**The minimum optical phonon frequency of crystals of space group Pmc2_1: locating a match**

We search among 15 crystals of space group Pmc2_1 for one with a minimum optical phonon frequency of 135.1 cm⁻¹ within 3.0 cm⁻¹, computing one candidate after the other with PBEsol in VASP. Earlier calculations give the volume per atom of each candidate, as the following table lists.

| candidate | volume per atom (Å³) |
|---|---|
| Na2SrCdSb2 | 28.8 |
| NaHS | 21.6 |
| Ga2PN | 15.3 |
| HfPtSi2 | 16.0 |
| ScInN2 | 14.8 |
| GaAlP2 | 20.3 |
| AlBAsN | 12.4 |
| LiHS | 15.2 |
| ZnBeS2 | 16.6 |
| ZnGeO2 | 15.1 |
| NiPtSiGe | 14.0 |
| ZnCdO2 | 13.9 |
| NiPtSi2 | 13.3 |
| NiRuSi2 | 12.6 |
| AlCdNO | 12.8 |

Earlier results on crystals of space group Pmc2_1 guide the search. In that group, crystals whose volume per atom is larger mostly have a lower minimum optical phonon frequency.

First we compute LiHS and find a minimum optical phonon frequency of 42.0 cm⁻¹.

Too low, so we turn to a smaller volume per atom and pick NiRuSi2 (12.6 Å³). The result is 137.0 cm⁻¹.

That matches the target 135.1 cm⁻¹ within the tolerance, and the search stops at this crystal after two runs.